Which of 11 crystals that contain tellurium has a density of 4.737 g/cm³, to within 0.100 g/cm³? To answer this, the density is calculated candidate by candidate with rev-vdW-DF2, using VASP 6.6.1.

For every candidate the mean atomic mass is known in advance, and it is given in the table below.

```
candidate     structure  mean atomic mass (u)
Hf2Mo2Te7Se          Pm                126.75
PdPtTeSe3          P2_1                111.00
Ge2TeSe          Pmc2_1                 87.96
Re4Te7Se           P3m1                143.08
TaFeTe4           P-6m2                124.53
CdAg2GeTe4        I-42m                113.90
ZnSnTeSe          P-6m2                 97.67
HfPtTe2Se2         P2/m                131.12
GaSb3Te2SeS3         Cm                 86.54
Hf2W2Te6SeS          Pm                133.44
Ge2Bi2Te4S          R3m                122.85
```

Among crystals that contain tellurium, a higher mean atomic mass has in earlier results mostly gone together with a higher density. The search uses this to decide which candidate to try.

The calculation for Ge2Bi2Te4S, the first candidate, yields 6.772 g/cm³.

The result is above the target, so we continue with ZnSnTeSe, a candidate with a lower mean atomic mass (97.67 u), and obtain 4.752 g/cm³.

That agrees with the target of 4.737 g/cm³ closely enough, so this is the crystal in question, and the search stops.